This section determines the pressure at which the lattice parameter a of Ni2SiGe (P2_1/m) equals 5.3175 Å to within 0.0040 Å, using RPBE calculations in SIESTA. Only the settings 0, 2, 4, 6 and 8 GPa are accessible to the calculations.

A first calculation at 0 GPa gives 5.3730 Å. The current value is too high. It is known that pressure usually shortens the lattice parameters. The search therefore moves to 4 GPa, which yields 5.3185 Å. With this result inside the tolerance, the search ends.